**Screening gallium-doped crystals for a given maximum gap near the Fermi level**

We search 15 gallium-doped crystals for a maximum gap near the Fermi level of 2.9 eV, within 0.1 eV, calculating one candidate at a time with r2SCAN in VASP.

For each candidate, the distance to the site's neighbours is already known from previous calculations:

\begin{tabular}{lrrr}
\hline
candidate & crystal structure & defect & mean distance to neighbours (Å) \\
\hline
BaAl2Sb2O7 & R32 & Ga-doped, cell of 48 atoms & 1.84 \\
CdSe & zinc blende & Ga-doped, cell of 32 atoms & 2.48 \\
Si3Ge2 & C2/m & Ga-doped, cell of 30 atoms & 2.40 \\
Mg2AlIN2 & I-4m2 & Ga-doped, cell of 30 atoms & 2.00 \\
AlIn2Sb3 & I-4m2 & Ga-doped, cell of 30 atoms & 2.70 \\
CdSiP2 & I-42d & Ga-doped, cell of 32 atoms & 2.34 \\
MgSnAs2 & I-42d & Ga-doped, cell of 32 atoms & 2.50 \\
ZnCd3Te4 & P-43m & Ga-doped, cell of 32 atoms & 2.78 \\
InAgSe2 & I-42d & Ga-doped, cell of 40 atoms & 2.43 \\
Mg2InAgTe4 & I-42m & Ga-doped, cell of 32 atoms & 2.65 \\
Mg2TiGeO6 & R3 & Ga-doped, cell of 40 atoms & 2.00 \\
HfSn3O8 & Pmmm & Ga-doped, cell of 24 atoms & 2.01 \\
SrSiO3 & cubic perovskite & Ga-doped, cell of 40 atoms & 1.97 \\
Mg4Si2GeSnN8 & P1 & Ga-doped, cell of 32 atoms & 1.93 \\
Sc3AlInN5 & Cm & Ga-doped, cell of 30 atoms & 2.21 \\
\hline
\end{tabular}

Earlier results for gallium-doped crystals show that those with a larger distance to the site's neighbours mostly have a smaller maximum gap near the Fermi level. This guides the choice among the candidates.

First comes Ga-doped CdSiP2, whose maximum gap near the Fermi level is 1.6 eV.

The last value is too low. A smaller distance to the site's neighbours points to Ga-doped HfSn3O8, at 2.01 Å, which gives 2.4 eV.

The result is below the target. We turn to Ga-doped Mg4Si2GeSnN8, whose distance to the site's neighbours is smaller at 1.93 Å, and obtain 2.9 eV.

Its value matches the target of 2.9 eV within the tolerance, so this is the crystal the search looked for.